**Screening films with (311) faces for a target surface energy**

Among 8 films with (311) faces, one with a surface energy of 2.668 J/m², within 0.050 J/m², is sought. Each candidate gets its own PBEsol calculation in GPAW.

Earlier calculations give the mean nearest-neighbour distance of every candidate:

| candidate | crystal structure | film | mean nearest-neighbour distance (Å) |
|---|---|---|---|
| Nb(311) | bcc | 4.0 Å | 2.5214 |
| AuGe2(311) | fluorite | 7.5 Å | 2.5924 |
| Rh(311) | fcc | 8.0 Å | 2.6077 |
| NiCu2(311) | fluorite | 11.4 Å | 2.3165 |
| Ta(311) | bcc | 5.4 Å | 2.6681 |
| Mo(311) | bcc | 6.6 Å | 2.5648 |
| Pt(311) | fcc | 5.9 Å | 2.5281 |
| Cu(311) | fcc | 9.7 Å | 2.4754 |

In films with (311) faces, mean nearest-neighbour distance is a useful guide, since earlier results mostly pair a larger mean nearest-neighbour distance with a higher surface energy.

A first calculation for NiCu2(311) gives 1.808 J/m².

To raise the result, the next crystal has a larger mean nearest-neighbour distance: Cu(311), at 2.4754 Å. Its calculation gives 1.887 J/m².

That is below the target, so the next candidate should have a larger mean nearest-neighbour distance: Mo(311), whose mean nearest-neighbour distance is 2.5648 Å. It gives 3.521 J/m².

A linear estimate from the last two results points to a mean nearest-neighbour distance near 2.5181 Å. The closest remaining candidate is Nb(311), at 2.5214 Å, which gives 2.666 J/m².

This is the crystal sought, and the search ends.